### Selecting one of the crystals of space group Cc by its formation energy

I am looking for a crystal among 11 crystals of space group Cc whose formation energy is -1.2706 eV/atom, give or take 0.0400 eV/atom. Each candidate is calculated separately with PBEsol in GPAW 26.7.0.

Earlier calculations give the mean nearest-neighbour distance for each candidate, as follows.

| candidate | mean nearest-neighbour distance (Å) |
|---|---|
| BiSbTe3 | 2.93 |
| AlAgSeS | 2.36 |
| ZrSnTeSeS2 | 2.61 |
| SiGeN2O | 1.71 |
| Li2HgSiTeSe3 | 2.42 |
| BiSbS3 | 2.55 |
| GaCuTeSe | 2.45 |
| SiO2 | 1.63 |
| BiSbSe3 | 2.71 |
| AlGaTeSeS | 2.38 |
| SnCO4 | 1.49 |

For crystals of space group Cc, earlier results link a larger mean nearest-neighbour distance to a higher formation energy in most cases. That guided which candidate I took.

I began with BiSbTe3. Its formation energy comes out as -0.0495 eV/atom.

Since the result is above the target, I picked a crystal with a smaller mean nearest-neighbour distance: AlAgSeS, at 2.36 Å. It gives -0.6604 eV/atom.

Linear estimate from the last two results: a mean nearest-neighbour distance of about 1.79 Å. Nearest remaining candidate: SiGeN2O, with 1.71 Å. Result: -1.1368 eV/atom.

From the last two runs, a straight line reaches the target at a mean nearest-neighbour distance of about 1.53 Å. I took SnCO4 (1.49 Å), the nearest one left, and got -1.2471 eV/atom.

This is the crystal I was looking for, so the search ends here.